## Screening crystals of space group P-4m2 by minimum direct gap

Which of these 10 crystals of space group P-4m2 reaches a minimum direct gap of 0.866 eV, to within 0.070 eV? To find out, we run TPSS calculations in VASP, one crystal after another. We started from structures that had been relaxed with PBE. For every candidate the mean atomic mass is known in advance, as shown here.

```
candidate,mean atomic mass (u)
ZrTiO4,33.8
GeSnC14,22.5
ZrHf3O8,62.9
ZrHf3S8,73.6
Al3Sb2As,66.6
ZrSiO4,30.6
HfPbO4,74.9
HfGeO4,52.5
HfSnO4,60.2
Zn2SeS,60.4
```

Among crystals of space group P-4m2, a higher mean atomic mass has mostly gone with a smaller minimum direct gap in earlier results, and the search uses this to choose candidates. To begin, we calculate HfPbO4 and obtain 0.651 eV. Too low, so we pick a candidate with a lower mean atomic mass. ZrHf3S8 has 73.6 u and gives 0.820 eV. This is the crystal we were looking for, and the search ends here.